Here, 12 crystals that contain arsenic are candidates, and the task is to find one whose longitudinal speed of sound is 5.210 km/s, within 0.050 km/s. Longitudinal speed of sound is calculated for each in turn with PET-OMat-S in UPET. Values of the mean nearest-neighbour distance from earlier calculations are collected below for all candidates.

| candidate | mean nearest-neighbour distance (Å) |
|---|---|
| In3As2P (P3m1) | 2.629 |
| In6SbAs5 (Cm) | 2.693 |
| GaIn3As4 (Amm2) | 2.591 |
| MgHfAs2 (I-42d) | 2.612 |
| GaInBiAs (R3m) | 2.614 |
| AlIn5As3N3 (P3m1) | 2.321 |
| MgAs4 (P2_1/c) | 2.514 |
| Ga2AsP (Pmn2_1) | 2.410 |
| ZnSnAsP (Cc) | 2.462 |
| Al3GaSb2As2 (Amm2) | 2.559 |
| AlGeAsSe (P4/mmm) | 2.709 |
| Ga6As4PN (Pmm2) | 2.287 |

Among crystals that contain arsenic, a larger mean nearest-neighbour distance has mostly gone with a lower longitudinal speed of sound in earlier results. The search uses this as a guide.

Starting with In3As2P, the longitudinal speed of sound comes out as 4.162 km/s. Since the result is too low, Ga2AsP is chosen for its smaller mean nearest-neighbour distance (2.410 Å). It gives 5.213 km/s. That value lies within the tolerance, and the search among crystals ends here after two runs.